Calculations with PET-MAD-S 1.6, run in UPET, were set up to find the strain along [001] under uniaxial stress at which the mean nearest-neighbour distance of AlGaIn2N4 (Pm) reached 1.9606 Å, give or take 0.0005 Å. Only a fixed set of settings was available for the simulations: -2, -1, 0, +1 and +2 %.

At 0 %, the starting point, the result was 1.9650 Å.

With the current value too high, the search drew on a basic fact: stretching a crystal usually moves its atoms apart. Following it, the next run was made at -2 % and gave 1.9603 Å.

This result fell within the tolerance, so no further runs were needed. In all, the search took two runs.

Between the runs, the precise target of 1.9606 Å corresponded to roughly -1.87 %.